One candidate at a time, HSE06 calculations in the unnamed plane-wave code give the Young's modulus of 10 crystals that contain cobalt, until one reaches 58.7 GPa within 10.0 GPa. The candidates and their volumes per atom, as found in earlier calculations, are these:

| candidate | structure | volume per atom (Å³) |
|---|---|---|
| TiAl5Co | P4/mmm | 15.0 |
| CoPtF6 | R-3 | 13.0 |
| CoPtBr6 | R-3 | 25.7 |
| Al3Co4Si | R3 | 11.3 |
| Al8CoNi3 | Pm-3m | 14.9 |
| CoPtCl6 | R-3 | 21.4 |
| V6CoRh | Pm-3 | 12.6 |
| Al4Co2CuRu | I4/mmm | 12.1 |
| CoPtH6 | R-3 | 7.2 |
| In4CoPd | P4/mmm | 20.6 |

Among crystals that contain cobalt, a larger volume per atom has mostly gone with a lower Young's modulus in earlier results, and the search uses this. Starting with Al3Co4Si, we obtain a Young's modulus of 284.6 GPa. Since the value exceeds the target, CoPtCl6 follows, with a larger volume per atom of 21.4 Å³. It yields 55.1 GPa. This result lies within the tolerance, which identifies the crystal being searched for.